Exercise: screening films with (10-10) faces for a target surface energy

We are given 15 films with (10-10) faces. We look for one whose surface energy equals 2.551 J/m² to within 0.100 J/m². Each candidate is calculated separately with PET-OMAD-S in UPET.

Earlier calculations give the mean nearest-neighbour distance of each candidate. The table below lists these values.

```
candidate       crystal structure    film  mean nearest-neighbour distance (Å)
HgS(10-10)                 P6_3mc  10.8 Å                               2.4276
TiS(10-10)              NiAs type  11.1 Å                               2.3920
WMoSi2(10-10)               P-3m1   8.1 Å                               2.4586
YTaC2(10-10)                 R-3m   5.6 Å                               2.1101
Sc2Al(10-10)             P6_3/mmc   8.4 Å                               2.8511
LiBr(10-10)              wurtzite  14.3 Å                               2.4694
VMoC2(10-10)                 R-3m   5.2 Å                               1.9472
Hf2CN(10-10)                 R-3m   5.5 Å                               2.0799
CuRu(10-10)                  R-3m   6.0 Å                               2.5047
Li3YBi2(10-10)              P-3m1  12.1 Å                               2.8330
Nb2C(10-10)             CdI2 type   5.4 Å                               2.1168
Al3Pt2(10-10)               P-3m1   3.6 Å                               2.4548
MgAl(10-10)                  R-3m   9.6 Å                               2.8508
Zr2VN3(10-10)               P-3m1   8.1 Å                               2.0589
NaS(10-10)                  P-62m  11.0 Å                               2.4569
```

We can use a trend found in earlier results for films with (10-10) faces. In these crystals, the surface energy is mostly lower where the mean nearest-neighbour distance is larger. That guides our choice.

First we take WMoSi2(10-10). Its surface energy is 2.308 J/m². Too low. Next comes TiS(10-10), with a smaller mean nearest-neighbour distance of 2.3920 Å. It yields 1.080 J/m². With TiS(10-10), the search took a step backwards. The mean nearest-neighbour distance is evidently not the only influence. We keep searching. We are below the target. We therefore move to a smaller mean nearest-neighbour distance. The candidate VMoC2(10-10) has 1.9472 Å and gives 2.931 J/m². A linear estimate from the last two results suggests a mean nearest-neighbour distance of about 2.0385 Å. Among those left, Zr2VN3(10-10) is nearest, at 2.0589 Å. Its result is 2.485 J/m². This is within the tolerance. So this crystal is the one we were looking for.